Which of 11 crystals of space group Cm has a minimum direct gap of 1.02 eV, within 0.10 eV? We calculate the minimum direct gap for one candidate at a time with WC in SIESTA 5.4.2. The table below shows the mean nearest-neighbour distance of each candidate, as found in earlier calculations.

| candidate | mean nearest-neighbour distance (Å) |
|---|---|
| BaSrTi2O6 | 2.07 |
| Zn4HgSe2S3 | 2.39 |
| Cd5SeS4 | 2.54 |
| Zn3CdS4 | 2.36 |
| Ga4As3F3 | 2.14 |
| Zn3CdSe4 | 2.48 |
| Sc2Ge2Te3S2 | 2.66 |
| ScAl2InO6 | 1.93 |
| Mg5SeS4 | 2.48 |
| Ta2O5 | 1.94 |
| Y2SiGeO7 | 1.79 |

Among crystals of space group Cm, those with a larger mean nearest-neighbour distance mostly have a smaller minimum direct gap, according to earlier results. The search follows this.

We start with ScAl2InO6, which gives 3.02 eV.

The value is too high. Next comes Zn3CdS4, whose mean nearest-neighbour distance is larger, at 2.36 Å. It gives 1.87 eV.

The result exceeds the target, so a larger mean nearest-neighbour distance is needed. Cd5SeS4 has 2.54 Å and gives 0.97 eV.

So this crystal is the one. The search took three runs.